Using VASP with r2SCAN, a series of runs is made to locate the strain along [110] under uniaxial stress at which the density of Ta3W3N4 (P4mm) matches 16.30 g/cm³ to within 0.01 g/cm³. Only the settings -1, -0.5, 0, +0.5 and +1 % are available for these runs.

The search begins at 0 %, where the value is 16.34 g/cm³. It is known that stretching a crystal usually lowers its density. With the present value too high, the search therefore moves to +1 %, which returns 16.26 g/cm³.

On a linear estimate from the two most recent runs, the target lies near +0.50 %. A run at +0.5 %, the nearest available setting, gives 16.30 g/cm³. This is within tolerance of the target, so the search ends here.